I ask at which biaxial strain in the (0001) plane the density of Li9Sn4 (P6_3/mmc) reaches 3.629 g/cm³, within 0.008 g/cm³, and answer it with PBE calculations in GPAW 26.7.0. Calculations can be done at -0.8, 0, +0.8 and +1.6 % and at no other settings.

The first run, at 0 %, gives 3.571 g/cm³. Because stretching a crystal usually lowers its density, a value that is too low tells me which side to search. I choose −0.8 % and obtain 3.627 g/cm³. This meets the target of 3.629 g/cm³ within the tolerance, so no further run is needed.